**Finding a crystal with a chosen formation energy among crystals that contain iridium**

Among 10 crystals that contain iridium, we look for a formation energy of −0.3123 eV/atom, within 0.0300 eV/atom. The formation energy of each candidate is calculated in turn, with PBEsol in VASP 6.6.1. The mean atomic mass of all candidates is known beforehand and is given in the table.

```
candidate       structure  mean atomic mass (u)
IrMoSi       half-Heusler                   105
Ni2CuIr              Pmmm                    93
Ir3RuSn4               R3                   144
CoNi6IrSi8             Pm                    52
NbVIr2O8             Immm                    55
RhIrSb2Se2           P2_1                   116
Ni3Ir2RuSi3          Amm2                    83
CoIr5Si2Ge             Pm                   128
Cu2PtIr               R3m                   129
CoNi5Ir2Si8            Pm                    60
```

Earlier results for crystals that contain iridium show that those with a higher mean atomic mass mostly have a higher formation energy. We use this to guide the choice.

1. We start with Ir3RuSn4. Its formation energy is −0.0923 eV/atom.
2. To bring the result down, we pick a crystal with a lower mean atomic mass, namely Cu2PtIr at 129 u. The calculation gives 0.0449 eV/atom.
3. With Cu2PtIr, the result moved away from the target although the mean atomic mass pointed the other way. We take this into account and go on. To bring the result down, we pick a crystal with a lower mean atomic mass, namely IrMoSi at 105 u. The calculation gives −0.2862 eV/atom.

That is within the tolerance, so this crystal is the one we wanted.